**Finding a target substitution energy among vanadium-doped crystals that contain carbon**

This memo tracks a search through 9 vanadium-doped crystals that contain carbon for a substitution energy of 0.622 eV, within 0.050 eV. Each candidate is run separately with PBE in the unnamed code. Here is the distance to the site's neighbours of each candidate, taken from earlier calculations:

| candidate | crystal structure | defect | mean distance to neighbours (Å) |
|---|---|---|---|
| Ta2NbC3 | P-3m1 | V-doped, cell of 24 atoms | 2.2016 |
| TaNb3C3 | R3m | V-doped, cell of 28 atoms | 2.0278 |
| Si3Ge4Sn2C | Imm2 | V-doped, cell of 30 atoms | 2.4350 |
| TaNbC2 | P-6m2 | V-doped, cell of 32 atoms | 2.0952 |
| Hf5NbCN5 | P3m1 | V-doped, cell of 36 atoms | 2.2645 |
| HfTi3C2N2 | Pm | V-doped, cell of 32 atoms | 2.1357 |
| Ti3Ta3Si2C4 | P3m1 | V-doped, cell of 48 atoms | 2.1884 |
| HfTa2C3 | Immm | V-doped, cell of 30 atoms | 2.2292 |
| ZrHf3C4 | Pmmm | V-doped, cell of 32 atoms | 2.2485 |

Earlier work on vanadium-doped crystals that contain carbon gives a useful rule of thumb: larger distance to the site's neighbours, mostly higher substitution energy. That is what steers the next pick. We start with V-doped HfTa2C3. Its substitution energy is 0.824 eV. Too high. Next is V-doped Ti3Ta3Si2C4, whose distance to the site's neighbours is smaller at 2.1884 Å, and it gives 0.602 eV. The search is done, since this crystal is the match. Total: two runs.